Calculations with PBEsol in Quantum ESPRESSO were used to find at which biaxial strain in the (010) plane the band gap of Ba2SrTi3O9 (Amm2) came to 2.003 eV, within 0.007 eV. Runs were possible only at -4.5, -3, -1.5 and 0 %.

The starting point was 0 %, where the value came out as 2.066 eV. Because the first run had already used an extreme setting and its value was too high, the search could only move in one direction. The next run used −1.5 %, which gave 2.036 eV. From the last two runs, a linear estimate placed the target near −3.2 %. The closest setting that could be used was −3 %, where the value was 2.001 eV. That value was close enough to 2.003 eV, and the search stopped there, having taken three runs.